## Which share of C replaced by Ge gives the wanted lattice parameter a for C (diamond)

This search looks for the share of C replaced by Ge that gives C (diamond) a lattice parameter a of 5.83 Å. The tolerance is 0.10 Å. Each run uses GFN1-xTB in tblite 0.8.0. Settings are fixed in advance. They are 0, 62.5, 87.5 and 100 %, and runs are possible at these only.

The search starts at 87.5 %. The result is 5.54 Å. The result lies below the target. A second setting is needed to see the trend. At 62.5 %, the value is 4.97 Å. The last step widened the gap. Reversing to 100 % gives 5.80 Å. This run at 100 % gives 5.80 Å. That is close enough to 5.83 Å. The search ends here.